**Tuning LaLuO3 (Pnma) to a wanted onset of strong absorption by varying the share of La replaced by Y**

We want the share of La replaced by Y at which LaLuO3 (Pnma) has an onset of strong absorption of 5.54 eV, give or take 0.06 eV. The runs below use r2SCAN in VASP 6.6.1. Before these calculations, the structures had been relaxed with a different method, PBEsol. The choice is limited to 0, 50, 75 and 100 %, so any answer has to be one of those.

I started at 50 %, which gives 5.26 eV. This falls short of the target. To find out which way to move, the next run is at 0 %, and it comes out at 5.13 eV. Since the value got further from the target, the next run goes the opposite way, to 75 %. It gives 5.42 eV. The last step helped but fell short, so the next run goes further, to 100 %. The result is 5.70 eV. Between 75 % and 100 % the result passes through 5.54 eV, yet both land outside the tolerance. There is no setting in between to try. Of the two, 75 % comes closer, giving 5.42 eV. Interpolating linearly, the target would be reached at roughly 86 %.

Below is a summary of every calculation mentioned above, listed in the order it was done.

| share replaced (%) | onset of absorption above 10 per μm (eV) |
|---|---|
| 50 | 5.26 |
| 0 | 5.13 |
| 75 | 5.42 |
| 100 | 5.70 |